# Worked exercise: searching crystals of space group P3m1 that contain palladium for a given Young's modulus

The task is to find, among 8 crystals of space group P3m1 that contain palladium, a crystal with a Young's modulus of 160 GPa, within 4 GPa. The Young's modulus is computed for one candidate after another, using SevenNet-0 in SevenNet.

For each candidate, the formation energy is known from earlier work. We list them here.

| candidate | formation energy (eV/atom) |
|---|---|
| In2NiAgPd | -0.232 |
| InAuPdSn | -0.383 |
| Zr3Ni2PdSi3 | -0.520 |
| Co3Pd4Sn4 | -0.244 |
| CoNiPd | 0.102 |
| MnCo9PdPt | 0.014 |
| In2NiAuPd2 | -0.343 |
| NiPdSi | -0.497 |

Earlier results for crystals of space group P3m1 that contain palladium show a trend. Those with a higher formation energy mostly have a higher Young's modulus. We use this to guide the choice.

We start with In2NiAgPd. The calculation gives 57 GPa. This is too low. So we choose a crystal with a higher formation energy: CoNiPd, with 0.102 eV/atom. It gives 161 GPa. This lies within the tolerance. The search therefore stops at this crystal.